Search over pressure for a target lattice parameter b of HfPtTe2Se2 (P2/m)

The aim was to find the pressure at which the lattice parameter b of HfPtTe2Se2 (P2/m) reached 3.783 Å, within 0.004 Å. Each run was an r2SCAN calculation in VASP. The calculations could be set up only at the following settings: 0, 1.5, 3 and 6 GPa.

The first calculation was done at 0 GPa and gave 3.863 Å. The last value was too high. The next setting, 1.5 GPa, was taken from the side indicated by the fact that pressure usually shortens the lattice parameters, and the run gave 3.840 Å. From the last two runs, a linear estimate placed the target near 5.2 GPa. The closest setting that could be used was 6 GPa, where the value was 3.783 Å. With 3.783 Å at 6 GPa, the target was met and the search stopped after three runs.